Which biaxial strain in the (001) plane brings the mean nearest-neighbour distance of Zr2Rh (I4/mcm) to 2.794 Å? We accept results within 0.002 Å. Each run is done with UPET at the PET-OMat-S level. Only the settings -2.25, -1.5, -0.75 and 0 % are available for runs.

The first run, at −2.25 %, gives 2.784 Å. So far the result is too low. From physics, stretching a crystal usually moves its atoms apart. The next setting is chosen on the side this points to. −0.75 % gives 2.800 Å. Drawing a straight line through the last two results gives about −1.31 %. The next run is at −1.5 %, the nearest option. The result is 2.791 Å. −1.5 % and −0.75 % are neighbours among the available settings. Their results bracket the target of 2.794 Å. Neither result is close enough. The better of the two is −1.5 %, which gives 2.791 Å. On a straight line between them, the target would sit at about −1.25 %.

All runs from this page are collected here. They appear in the order they were made.

| strain (%) | mean nearest-neighbour distance (Å) |
|---|---|
| −2.25 | 2.784 |
| −0.75 | 2.800 |
| −1.5 | 2.791 |